Calculations with PBEsol in VASP are used to find the biaxial strain in the (001) plane at which the maximum atomic spin moment of MnCoNi6 (P4/mmm) comes to 3.277 μB, within 0.004 μB. For this question the available settings are -1.6, -0.8, 0, +0.8 and +1.6 %. No other values can be computed.

At −1.6 %, the first run yields 3.202 μB. The search began at the edge of the available settings, where the result came out too low. This leaves one direction open, and the run with −0.8 % gives 3.225 μB. A linear estimate from the last two results places the target near +1.01 %, so the next run is at +0.8 %, the closest setting. It gives 3.269 μB. Moving on in the same direction, the next run at +1.6 % gives 3.289 μB. Since the results for +0.8 % and +1.6 % bracket 3.277 μB but neither is within the tolerance, no available setting meets the target. The closest result, 3.269 μB, comes from +0.8 %. A linear estimate between the two puts the target at approximately +1.12 %.